For NaBiO3 (R-3), the pressure is sought at which the minimum direct gap equals 1.699 eV within 0.010 eV. The search uses SCAN as implemented in VASP. Each structure had already been relaxed with PBE, and these calculations were performed on the resulting geometries. Calculations can be run only at the following settings: 0, 1.5, 3, 4.5 and 6 GPa.

Run one is made at 3 GPa and gives 1.594 eV.
This is below the target, and a single run does not show which way to move, so a second run is made at 6 GPa. It gives 1.700 eV.
The result is within tolerance, which concludes the search.